Aim of this series: pick out, from 9 crystals of three elements, a crystal with a density of 3.047 g/cm³ within 0.200 g/cm³, calculating one candidate at a time with PBEsol+D3 in VASP. The table gives the known mean atomic mass of every candidate.

<table>
<tr><th>candidate</th><th>structure</th><th>mean atomic mass (u)</th></tr>
<tr><td>TlCu2S2</td><td>I4/mmm</td><td>79.1</td></tr>
<tr><td>MgAl2C2</td><td>P-3m1</td><td>20.5</td></tr>
<tr><td>BiClO</td><td>P4/nmm</td><td>86.8</td></tr>
<tr><td>Sr3SnO</td><td>Pm-3m</td><td>79.5</td></tr>
<tr><td>BPO4</td><td>I-4</td><td>17.6</td></tr>
<tr><td>AgGaS2</td><td>I-42d</td><td>60.4</td></tr>
<tr><td>SrAuSi3</td><td>I4mm</td><td>73.8</td></tr>
<tr><td>MgGeP2</td><td>I-42d</td><td>39.7</td></tr>
<tr><td>BaTiO3</td><td>P4mm</td><td>46.6</td></tr>
</table>

Guide for the choice: in earlier results for crystals of three elements, those with a higher mean atomic mass mostly also had a higher density.

Started with Sr3SnO, which gave 5.100 g/cm³. Above target, so the search went to BaTiO3, whose mean atomic mass of 46.6 u is lower. Result: 6.137 g/cm³. The result for BaTiO3 moved away from the target, against the rule of thumb, so the mean atomic mass was not all that counted. The search went on. Result too high. Moved to a lower mean atomic mass with BPO4 (17.6 u): 2.826 g/cm³. Linear estimate from the last two results: target at a mean atomic mass of about 19.5 u. Closest remaining candidate was MgAl2C2 (20.5 u). Result: 3.047 g/cm³. Its result lay within the tolerance, so this was the crystal looked for. The search ended after four runs.